Calculations with PBEsol, run in VASP, were used to find the share of Si replaced by Pb that brings the volume per atom of HfNiSi (half-Heusler) to 18.14 Å³, allowing a deviation of 0.20 Å³. Calculations for this entry are available only at 0, 25, 50, 75 and 100 %.

The first run, at 25 %, gives 16.46 Å³.

The value lies below the target. With only one point it is unclear in which direction to move, so the next run is at 0 %. It gives 15.60 Å³.

Taking a straight line through the previous two runs, the target falls at about 74 %, and the closest setting that can be used, 75 %, produces 18.20 Å³.

The value is close enough to the target of 18.14 Å³, which ends the search after three runs.